This section asks what biaxial strain in the (100) plane brings the density of AlGaIn2N4 (Cm) to 5.912 g/cm³. A tolerance of 0.008 g/cm³ applies, and the calculations use PET-OMat-S in UPET 0.3.1. Runs can be carried out at -1, -0.5, 0, +0.5 and +1 %, and at no other setting.

A first run at 0 % gives 5.887 g/cm³. The value so far is too low. It is known that stretching a crystal usually lowers its density. The next run therefore uses -1 %, which gives 5.970 g/cm³. Drawing a straight line through the two latest points places the target near -0.30 %. The run is made at -0.5 %, the nearest available setting, and gives 5.928 g/cm³. The search ends without a setting inside the tolerance. The target of 5.912 g/cm³ falls between the results for the adjacent settings -0.5 % and 0 %. The better of these is -0.5 %, which gives 5.928 g/cm³. Interpolating linearly between them gives roughly -0.30 %.